## Hunting for a particular change in volume per atom among point defects in crystals that contain sulfur

The task is to find, among 13 point defects in crystals that contain sulfur, one with a change in volume per atom of 1.458 %, give or take 0.090 %. Candidates are calculated one by one with PET-OMat-S+D3(BJ) in UPET.

For each candidate, the distance to the site's neighbours has already been calculated. Those values are as follows.

```
candidate  crystal structure                      defect  mean distance to neighbours (Å)
ZrS2               CdI2 type  Cl-doped, cell of 27 atoms                           2.6938
WMo3Se7S                P3m1  Br-doped, cell of 36 atoms                           2.5888
ZrSnSe2S2               P3m1  Nb-doped, cell of 24 atoms                           2.5596
Sn2SeS3                 P3m1                     16.7% I                           3.0892
ZnCd2SeS2               P3m1                      25% As                           2.5828
MoS2                P6_3/mmc  Nb-doped, cell of 24 atoms                           2.4423
WSeS                    P3m1                    8.33% Bi                           2.8505
Cu2SnS3                   Cc                     16.7% P                           2.3603
Mo2Se3S                 P3m1  Nb-doped, cell of 24 atoms                           2.5622
Zr2HfS6                 C2/m                      25% Sb                           2.5961
In4Se3S                 P3m1  Cl-doped, cell of 32 atoms                           2.7346
Mo4SeS7                   Cm                    14.3% Cl                           2.4830
SnS2                  P6_3mc                    6.25% As                           2.6881
```

Among point defects in crystals that contain sulfur, a larger distance to the site's neighbours has usually gone hand in hand with a larger change in volume per atom. That pattern steers the search.

We start with Cl-doped ZrS2, which gives -0.489 %.

Since the value is below the target, a crystal with a larger distance to the site's neighbours comes next. WSeS with 8.33% Bi, whose distance to the site's neighbours is 2.8505 Å, yields 1.486 %.

This is the crystal being sought, so the search ends here.